The aim is to find the strain along [110] under uniaxial stress that brings the volume per atom of Pb2TeSe (P4/mmm) to 30.9 Å³, with a tolerance of 0.1 Å³. Runs were done with PET-OMAD-S in UPET 0.3.1. Apart from -0.75, 0, +0.75 and +1.5 %, no settings are accessible to the runs.

Starting at 0 %, the result is 31.1 Å³. The value so far is too high. Since stretching a crystal usually gives it more volume, the next run uses −0.75 %, which gives 30.9 Å³. The target is reached at −0.75 %, where 30.9 Å³ is obtained. This took two runs.